Selection of a crystal by volume per atom from crystals of three elements

Target: a volume per atom of 18.641 Å³, within 1.000 Å³. Candidates: 13 crystals of three elements. Method: PBE in ABINIT, one candidate per run. Candidates, with their mean atomic mass as already known:

| candidate | mean atomic mass (u) |
|---|---|
| LaRu2Si2 (I4/mmm) | 79.44 |
| HgZnTe2 (P-4m2) | 130.29 |
| LuTlS2 (R-3m) | 110.87 |
| Cs2IBr (P4/mmm) | 118.16 |
| Li6MoO6 (R-3) | 17.97 |
| In2SbAs (P3m1) | 106.58 |
| HfGeO4 (P-4m2) | 52.52 |
| ZnCdSe2 (P3m1) | 83.93 |
| Li4BrCl3 (Pm-3m) | 26.75 |
| AlNiCu2 (F-43m) | 53.19 |
| TiBiO3 (cubic perovskite) | 60.97 |
| LaAlO3 (P3m1) | 42.78 |
| AlInBi2 (P3m1) | 139.94 |

The search is guided by earlier results for crystals of three elements, in which a higher mean atomic mass mostly came with a larger volume per atom.

1. Run 1: In2SbAs, with a volume per atom of 33.026 Å³.
2. Above target, so the next candidate is TiBiO3, with a lower mean atomic mass of 60.97 u. It gives 12.477 Å³.
3. The last two results define a straight line that reaches the target at a mean atomic mass of about 74.65 u. The next candidate, LaRu2Si2 (79.44 u), gives 17.994 Å³.

This matches 18.641 Å³ within the tolerance. The search ends here.